The biaxial strain in its plane needed for a chosen film height in Nb2SeS3 (single layer)

For Nb2SeS3 (single layer), which biaxial strain in its plane brings the film height to 3.254 Å, within 0.005 Å? We calculate it with r2SCAN, using VASP. The settings we can actually compute are 0, +1.2, +2.4 and +4.8 %, and no others.

We start at 0 % and get 3.269 Å.

The first run used an end of the available range and gave a value above the target. Only settings on one side remain, so +1.2 % is run next. It gives 3.244 Å. So the search ends without a match. 0 % and +1.2 % are adjacent settings that bracket 3.254 Å, but neither is close enough. Of the two, +1.2 % is closer, giving 3.244 Å. A linear estimate puts the crossing at about +0.7 %.